For GaIn3TeSe3 (P3m1) I look for the strain along [11-20] under uniaxial stress at which the volume per atom comes to 29.168 Å³, within 0.020 Å³, using PBE+D3(BJ) calculations in Quantum ESPRESSO. I can only run the calculation at -1, 0, +1 and +2 %, so I will restrict the search to these settings.

I begin at 0 %, which gives 29.311 Å³.

Since the value is too high and stretching a crystal usually gives it more volume, I shift to -1 %. The result there is 29.174 Å³.

That meets the target 29.168 Å³ within the tolerance, and I stop.